The aim is to find, among 12 crystals that contain platinum, one with a net spin moment per atom of 1.857 μB (tolerance 0.050 μB). Each candidate is calculated in turn with PBEsol in FLEUR MaX-R8.1. The geometries come from an earlier LDA relaxation.

Below are the densities of states near the Fermi level of the candidates, as found in earlier calculations.

```
candidate          DOS within 0.2 eV of the Fermi level (states/eV per atom)
FeCoNi4Pt2 (Pmmm)                                                      1.211
Fe2NiPdPt2 (Cm)                                                        0.895
FePt (CsCl type)                                                       1.362
Fe3Co4Pt (I4/mmm)                                                      0.677
NiPt (R-3m)                                                            1.436
Fe3Ni4Pt (I4/mmm)                                                      0.739
FeNi2Pt (Pmmm)                                                         1.047
CoNi4Pt2Ru (Pmmm)                                                      1.466
FeNiPt2 (P4/mmm)                                                       0.846
Fe3Pd4Pt (I4/mmm)                                                      0.717
Ni6Pt (C2/m)                                                           1.573
CoNi4PdPt2 (Pmmm)                                                      1.345
```

Following earlier results for crystals that contain platinum, in which a higher density of states near the Fermi level mostly came with a smaller net spin moment per atom, the choice is made accordingly.

First up is Fe3Ni4Pt: 1.371 μB. Since the value is too low, we pick Fe3Co4Pt with its lower density of states near the Fermi level (0.677 states/eV per atom) and obtain 1.869 μB. That is within tolerance. This crystal is the one looked for, and the search ends.